The aim is to find the biaxial strain in the (0001) plane that gives Ga3InS4 (P3m1) an effective electron mass of 0.197 mₑ, to within 0.004 mₑ. We run calculations with r2SCAN+D3(BJ) in GPAW to find it. Only the following settings are possible for the runs: -1, 0, +1 and +2 %.

We begin with a run at 0 %. It gives 0.555 mₑ. The value is too high. With only one run, we do not know which direction helps. We try +2 % next and get 0.199 mₑ. That is close enough to the target of 0.197 mₑ. The search stops here.